### Ba3Ti2SnO9 (Cmmm): the biaxial strain in the (001) plane required for a specified mean nearest-neighbour distance

To locate the biaxial strain in the (001) plane giving a mean nearest-neighbour distance of 2.189 Å (within 0.002 Å) for Ba3Ti2SnO9 (Cmmm), a series of PBE calculations was run in VASP. The grid of settings comprised -2, -1, 0, +1 and +2 % only.

A first calculation was made at 0 % and gave 2.175 Å. Because stretching a crystal usually moves its atoms apart, and the result up to that point was too low, +2 % was chosen next. It gave 2.195 Å. The straight line through the previous two runs crossed the target at about +1.4 %. At +1 %, the setting nearest to this, the value was 2.185 Å. The settings +1 % and +2 % are neighbours, and the target of 2.189 Å lay between their results. Neither result fell within the tolerance, so the search ended without a match. The closest was +1 % at 2.185 Å. A linear estimate between the two put the target near +1.4 %.